## Screening crystals that contain gallium by band gap

We are looking among 11 crystals that contain gallium for one with a band gap of 0.424 eV, give or take 0.090 eV. Candidates are calculated one by one with LDA in CP2K. The crystal structures had been relaxed beforehand with PBEsol.

The mean atomic mass of each candidate is already known and is listed below.

```
candidate,structure,mean atomic mass (u)
GaBSbN,R3m,54.1
Sc3Ga2N5,R-3m,34.4
Al2GaBSb2As2,Cm,66.0
AlGa3SbAsP2,Pmm2,61.8
GaInSbP,Cm,84.3
Ga3AlN4,P3m1,36.5
Ga3AlN4,Pmm2,36.5
AlGaInN3,Cc,42.3
TiGa3,I4/mmm,64.3
Mn2GaCo4Sn,R-3m,66.8
Ga2O3,R-3c,37.5
```

Earlier work on crystals that contain gallium gives a useful rule of thumb: higher mean atomic mass, mostly smaller band gap. That is what steers the next pick.

First up is Ga2O3, with a band gap of 2.568 eV.

Since the value is too high, we try Mn2GaCo4Sn, which has a higher mean atomic mass of 66.8 u. Result: 0.000 eV.

From the last two runs, a linear estimate suggests a mean atomic mass near 62.0 u. AlGa3SbAsP2 is closest among the rest at 61.8 u, and it comes out at 0.423 eV.

This is the crystal we were looking for, so the search stops after three runs.